The question is which of 9 crystals of space group Pm has a formation energy equal to -0.494 eV/atom to within 0.090 eV/atom. Candidates are calculated one after another with PBEsol, using Quantum ESPRESSO 7.5. Values of mean nearest-neighbour distance for all candidates are available from earlier calculations and are given in the table.

| candidate | mean nearest-neighbour distance (Å) |
|---|---|
| Zr2HfSi3N8 | 1.8395 |
| Al5InP4N2 | 2.1154 |
| Hf3Nb2Mo3N8 | 2.1988 |
| TaVO5 | 1.8169 |
| TiTaWN3 | 2.1491 |
| YAlGa2P4 | 2.3883 |
| AlIn5As5N | 2.4492 |
| ZnCd2Te3 | 2.7063 |
| Ti2NbWO8 | 1.9523 |

Earlier results for crystals of space group Pm show that those with a larger mean nearest-neighbour distance mostly have a higher formation energy. This guides the choice of candidates.

For Zr2HfSi3N8, the first crystal calculated, the formation energy comes out as -1.162 eV/atom. To raise the result, Al5InP4N2 is chosen, whose mean nearest-neighbour distance is larger (2.1154 Å). Its value is -0.560 eV/atom. This crystal meets the criterion, which concludes the search.